We look for the biaxial strain in the (001) plane at which ZrGeO4 (I4_1/a) has a band gap of 4.296 eV, within 0.040 eV. The runs use LAK in VASP 6.6.1. All crystal structures had been relaxed with r2SCAN before these calculations. We can only run the calculations at 0, +1.5, +3 and +4.5 %.

We start at 0 %. The result is 4.794 eV. The first run used an end setting and gave a value that was too high. Only settings on one side remain. The next is +3 %, which gives 4.317 eV. That is close enough to 4.296 eV. The search stops after two runs.